# Searching among crystals of three elements for a target density

This search goes through 15 crystals of three elements looking for a density of 13.74 g/cm³ (tolerance 0.40 g/cm³). Each candidate is calculated on its own, using PET-MAD-S 1.6 in UPET. We already have the mean atomic mass for all candidates, listed here:

| candidate | structure | mean atomic mass (u) |
|---|---|---|
| Al3Sb2N | P3m1 | 56 |
| NbAlO4 | Imm2 | 31 |
| PbSnS2 | Cm | 98 |
| InAgAu2 | Pmm2 | 154 |
| BaHCl | P4/nmm | 58 |
| Ti6CN5 | P2/m | 31 |
| BaCaF4 | P4/mmm | 42 |
| AgAu2Sb2 | I4/mmm | 149 |
| Ta2Si3Ge | Amm2 | 86 |
| Ta3NbC4 | C2/m | 85 |
| SrCaF4 | R-3m | 34 |
| AlGa2P3 | I-4m2 | 43 |
| Sn2Te3Se | Pm | 117 |
| YScN2 | C2 | 40 |
| Hf2Si3C5 | R3m | 50 |

Earlier work on crystals of three elements suggests a rule of thumb: where the mean atomic mass is higher, the density is mostly higher too. We follow it here. First candidate: YScN2, with a density of 5.15 g/cm³. Below target. Next is AgAu2Sb2, with a higher mean atomic mass (149 u). Result: 10.76 g/cm³. Too low, so we chose InAgAu2, with a higher mean atomic mass of 154 u. It gives 13.56 g/cm³. This one fits 13.74 g/cm³ within the tolerance, so the search ends here after three runs.